## Controlling the minimum direct gap of WMoS4 (single layer) through the strain along a shortest lattice vector under uniaxial stress

To determine the strain along a shortest lattice vector under uniaxial stress at which WMoS4 (single layer) attains a minimum direct gap of 1.79 eV, within 0.01 eV, a series of PBEsol calculations was carried out in CP2K. Only the settings 0, +0.8, +1.6 and +3.2 % can be examined, as the runs are restricted to these values.

A first run at 0 % produces 1.82 eV. With the first run placed at one end of the range of settings and its result too high, the remaining candidates all lay on one side, and the following run, at +1.6 %, gave 1.76 eV.

The straight line connecting the two latest results crosses the target at about +0.80 %, and the nearest available choice, +0.8 %, gives 1.79 eV. After three runs, the setting +0.8 % gives 1.79 eV, which satisfies the target.